Problem: at which biaxial strain in the (0001) plane does the in-plane stress of Mn3Sn (P6_3/mmc) reach -2.4 GPa, to within 0.2 GPa? We answer this with MACE-MPA-0 calculations in MACE. Keep in mind that calculations are available only at -1, -0.5, +0.5 and +1 %, so the answer has to be one of these settings.

A first run at +1 % gives 1.5 GPa. So far the result is too high. Recall that more stretching needs more tensile stress. Following that, we try +0.5 % next and obtain 1.0 GPa. We moved in the right direction but fell short, so the next run is at -1 %, further on. It gives -2.3 GPa. The result lies within the tolerance, and we are done.